Our search covers 13 crystals that contain yttrium. The target is a band gap of 3.0 eV with a tolerance of 0.2 eV. Each step is one calculation with LAK in VASP 6.6.1. The atomic positions and cell shapes had already been relaxed with r2SCAN. The present calculations start from those structures. The table below gives the mean atomic mass of each candidate, which is known in advance.

| candidate | mean atomic mass (u) |
|---|---|
| LuYAl2O6 (P2_1/c) | 41.4 |
| YClO (P4/nmm) | 46.8 |
| RbYS2 (R-3m) | 59.6 |
| Y2TaNbO8 (P2) | 48.3 |
| YScN2 (P4/nmm) | 40.5 |
| YAl2Ni (P4/mmm) | 50.4 |
| Y2O3 (Pnma) | 45.2 |
| Y4Sb2Se3 (P-43m) | 92.9 |
| LuYZn17 (R3m) | 72.4 |
| Y2TaN3O (Immm) | 59.5 |
| Lu2YScO6 (R3) | 58.0 |
| Y4Sb2S3 (P-43m) | 77.3 |
| YNi2 (cubic Laves) | 68.8 |

We can make use of earlier results for crystals that contain yttrium. In those, the mean atomic mass and the band gap mostly move in opposite directions, so a higher mean atomic mass points to a smaller band gap. The first candidate is YClO, which gives 5.8 eV. We are above the target, so the next crystal should have a higher mean atomic mass. YNi2 fits, with 68.8 u, and gives 0.0 eV. A linear estimate from the last two results points to a mean atomic mass of about 57.4 u. Among the remaining crystals, Lu2YScO6 is closest at 58.0 u, and it yields 4.6 eV. From the last two points, a straight line gives a mean atomic mass of about 61.8 u for the target. We pick RbYS2, whose mean atomic mass of 59.6 u is nearest, and obtain 2.9 eV. That is close enough to 3.0 eV, and the search ends with this crystal.